We want the density of TiNb3N4 (P-6m2) to come to 7.73 g/cm³, within 0.02 g/cm³, by changing the biaxial strain in the (0001) plane. Calculations with PET-MAD-S 1.6 in UPET show when it does. Keep in mind that runs can be done at -3, -2, -1 and 0 % and nowhere in between.

A first run at 0 % gives 7.47 g/cm³.

The value is too low. Since stretching a crystal usually lowers its density, the next setting to try is −1 %, which gives 7.60 g/cm³.

A straight line through the last two runs reaches the target at about −2.0 %. The nearest available setting is −2 %, which gives 7.73 g/cm³.

The result is within the tolerance, so no more runs are needed. The search took three runs.

The table below lists all runs described above, in the order in which they were made.

```
strain (%)  density (g/cm³)
0                      7.47
−1                     7.60
−2                     7.73
```